A target volume per atom among crystals of space group C2

We're looking through 12 crystals of space group C2 for a volume per atom of 18.51 Å³, with a tolerance of 0.60 Å³. The volume per atom of each candidate is calculated with PBEsol in VASP as we go. For every candidate, we already know the mean atomic mass, listed here:

| candidate | mean atomic mass (u) |
|---|---|
| CsLiMn3O6 | 36.4 |
| Al2GaIn2As5 | 72.8 |
| In2CuAuSn6 | 120.2 |
| K2Hg3Si2S8 | 66.2 |
| BaCa3Pd2O6 | 47.2 |
| Zr2Se3S | 75.2 |
| Tl3Cu5O4 | 82.9 |
| BaTi2O5 | 39.1 |
| AuAsP2O7 | 40.5 |
| Al5Sb2AsN2 | 48.1 |
| MgCdAs2O7 | 36.2 |
| Zn2SnPbSb2As2 | 106.3 |

We can lean on earlier results here. For crystals of space group C2, a higher mean atomic mass mostly comes with a larger volume per atom.

1. First up is BaCa3Pd2O6, at 14.09 Å³.
2. Below the target. Next is K2Hg3Si2S8, whose mean atomic mass is higher at 66.2 u, giving 25.06 Å³.
3. From a straight line through the last two results, we'd want a mean atomic mass around 54.9 u. That points to Al5Sb2AsN2 (48.1 u), with a result of 18.37 Å³.

That matches 18.51 Å³, so the search ends here after three runs.